For BaPb2 (Pnma), the share of Ba replaced by Ca that brings the mean nearest-neighbour distance to 3.220 Å within 0.001 Å was sought through calculations with r2SCAN in the unnamed plane-wave code. No settings other than 0, 12.5, 50, 87.5 and 100 % can be used in the calculations.

The calculation at 100 %, the first of the series, gave 3.214 Å.

Since the first run, at the outermost setting, gave too low a value, only one direction was left open. Accordingly, 87.5 % was examined next, and 3.218 Å was obtained.

The direction proved correct but the step too small, and a further run at 50 % gave 3.220 Å.

With this, the target was reached to within the tolerance after three runs in total.

In the following table, each run is listed in the order of its execution.

```
share replaced (%)  mean nearest-neighbour distance (Å)
100                                               3.214
87.5                                              3.218
50                                                3.220
```